**A target density among crystals that contain niobium**

This record follows a search through 12 crystals that contain niobium for a density of 7.49 g/cm³, within 0.30 g/cm³. Each candidate is calculated in turn with r2SCAN, using VASP 6.6.1.

The mean atomic mass of each candidate is already known and is listed below.

```
candidate   structure  mean atomic mass (u)
HfTi4NbN6        P3m1                 45.58
NbAlRhW          P4mm                101.66
TaNbRh6        P4/mmm                111.41
Ta2Nb4C3        P-3m1                 85.51
Hf3TiNb2N6      P-3m1                 71.10
Ta2NbC3           P-6                 81.81
Nb3Si           Pm-3n                 76.70
TaNbW2S8         Cmm2                 74.83
KScNb2O6         Amm2                 36.59
ScNbO4           Cmmm                 33.64
TiNbRu2       Heusler                 85.73
Nb8FeCoSi2       P422                 76.18
```

For crystals that contain niobium, earlier results suggest that a higher mean atomic mass usually comes with a higher density, and the search follows this. We start with Nb8FeCoSi2. Its density is 7.94 g/cm³. Since the result exceeds the target, the next choice is Hf3TiNb2N6, whose mean atomic mass of 71.10 u is lower. It yields 10.77 g/cm³. Contrary to the rule of thumb, Hf3TiNb2N6 takes us further from the target. The mean atomic mass clearly does not decide everything, and we carry on. Since the result exceeds the target, the next choice is KScNb2O6, whose mean atomic mass of 36.59 u is lower. It yields 4.69 g/cm³. A straight line through the two latest results meets the target at a mean atomic mass of about 52.48 u, so the next candidate is HfTi4NbN6, at 45.58 u. It yields 7.51 g/cm³. This crystal meets the target of 7.49 g/cm³, and the search stops after four runs.